## Search among crystals that contain gallium for a target density

To find which of 13 crystals that contain gallium reaches a density of 6.94 g/cm³ within 0.20 g/cm³, we ran PET-OMat-S calculations in UPET, one candidate at a time.

We used the known mean atomic mass of the candidates, listed here.

| candidate | structure | mean atomic mass (u) |
|---|---|---|
| GaIn3 | Cmmm | 104 |
| Al2Ga3As4P | Cm | 59 |
| Ga3In4AsP6 | R3m | 66 |
| GaIn3O6 | R32 | 51 |
| Ga4Sb2AsP | Pm | 79 |
| ScAl2GaN4 | I-4 | 28 |
| Al2Ga4P3N3 | Pm | 39 |
| VGaCo2 | Heusler | 60 |
| Ga3P2N | Cmc2_1 | 48 |
| Ga5BP6 | P3m1 | 45 |
| HfZnGa | P-62m | 105 |
| ScGa2InN4 | Pm | 44 |
| GaSbAs2 | P-4m2 | 85 |

Among crystals that contain gallium, a higher mean atomic mass had mostly gone with a higher density in earlier results, and we chose candidates accordingly.

For ScGa2InN4, the first candidate, the result was 5.48 g/cm³.

Since the result was too low, we chose Ga3In4AsP6, with a higher mean atomic mass (66 u). Its result was 4.50 g/cm³.

The result for Ga3In4AsP6 moved away from the target, against the rule of thumb, so the mean atomic mass was not all that counted. The search went on. Since the result was too low, we chose HfZnGa, with a higher mean atomic mass (105 u). Its result was 10.10 g/cm³.

From a linear estimate through the last two results, the target lay near a mean atomic mass of 83 u. Of the candidates left, GaSbAs2 came closest with 85 u. It gave 4.88 g/cm³.

The result fell short of the target, so we went to GaIn3, whose mean atomic mass of 104 u is higher. It gave 6.80 g/cm³.

This crystal met 6.94 g/cm³, which ended the search after five runs.